### Searching crystals of the CsCl type that contain copper for a target maximum zone-centre phonon frequency without LO shift

We search 10 crystals of the CsCl type that contain copper for a maximum zone-centre phonon frequency without LO shift of 125.43 cm⁻¹, allowing 5.00 cm⁻¹. One candidate at a time is calculated with PBE in VASP 6.6.1. Previous calculations supply the volume per atom for all candidates. They are collected in the following table.

```
candidate  volume per atom (Å³)
AlCu                      13.43
EuCu                      23.71
GdCu                      21.67
CuRh                      13.21
ZnCu                      13.09
NiCu                      11.41
YCu                       21.12
CuHg                      16.93
TaCu                      15.20
CuW                       14.00
```

Earlier results for crystals of the CsCl type that contain copper show that those with a larger volume per atom mostly have a lower maximum zone-centre phonon frequency without LO shift. This guides the choice of the next candidate.

1. For the first candidate, EuCu, the result is 119.43 cm⁻¹.
2. The value falls short of the target. A crystal with a smaller volume per atom is next, GdCu with 21.67 Å³, and it gives 123.67 cm⁻¹.

The match is within the tolerance, so the search over crystals is complete.